# Selecting a crystal with a target minimum direct gap from crystals of space group Cm

The aim is to identify, among 11 crystals of space group Cm, one with a minimum direct gap of 3.18 eV within 0.10 eV, and to this end the candidates are calculated one at a time with r2SCAN in GPAW. For each of the candidates, the formation energy is known from previous calculations, as summarised in the table that follows.

```
candidate	formation energy (eV/atom)
MgZnSe2	-1.150
Cd3HgSe2S2	-0.655
SnPb2Te2Se	-0.457
HfIn4Si2GeO14	-2.349
AlB3PN3	-0.712
Hf2Si2SO7	-2.982
HfSi2Ge4SnO16	-2.228
Bi3SbTe5Se	-0.248
MgHg7O8	-0.593
Y3Sc3AlN7	-1.865
Ca4IBr7	-2.374
```

Earlier results for crystals of space group Cm show that those with a higher formation energy mostly have a smaller minimum direct gap, and this trend guides the choice of candidates. For the first candidate, Ca4IBr7, the result is 4.49 eV. With the value too high, the next choice is Y3Sc3AlN7, which has a higher formation energy of -1.865 eV/atom and gives 1.33 eV. The last two results, joined by a straight line, point to a formation energy of about -2.163 eV/atom. The search therefore continues with HfSi2Ge4SnO16, whose formation energy of -2.228 eV/atom is the closest among those left, and obtains 2.87 eV. From a straight line through the last two results, the target should correspond to a formation energy of roughly -2.301 eV/atom, and the nearest remaining candidate, HfIn4Si2GeO14 with -2.349 eV/atom, gives 3.17 eV. This crystal is therefore the one that was sought, and the search ends here.